Search among crystals that contain oxygen for a target band gap

Among 11 crystals that contain oxygen, one with a band gap of 1.98 eV (tolerance 0.10 eV) is sought. Candidates are calculated one by one using PBE in GPAW. All structures were first relaxed with LDA and then used as input. The known mean atomic mass of each candidate is listed below.

| candidate | structure | mean atomic mass (u) |
|---|---|---|
| NaMoO3 | cubic perovskite | 33.4 |
| Sr6SnPbO2 | P4/mmm | 88.4 |
| SrCaPb2O6 | Imm2 | 63.8 |
| SnSiO4 | C2 | 35.1 |
| AgBiO2 | R-3m | 87.2 |
| RbScO2 | R-3m | 40.6 |
| La2TiRuO6 | P4/mmm | 52.3 |
| GaPO4 | C222_1 | 27.4 |
| SrAu2SnO4 | P-3m1 | 83.0 |
| ScNbO4 | P-4m2 | 33.6 |
| BaSrTi2O6 | Cm | 41.7 |

The choice of candidates follows a trend seen earlier for crystals that contain oxygen. Where the mean atomic mass is higher, the band gap is mostly smaller. Sr6SnPbO2 is calculated first and gives 0.00 eV. The result is too low. La2TiRuO6, with a lower mean atomic mass (52.3 u), follows and gives 0.00 eV. The value falls short of the target. Next is GaPO4, which has a lower mean atomic mass (27.4 u). Result: 4.79 eV. The last two results, joined by a straight line, point to a mean atomic mass of roughly 42.0 u. Next: BaSrTi2O6 (41.7 u), result 2.00 eV. This crystal meets the target, and no further candidates need to be checked.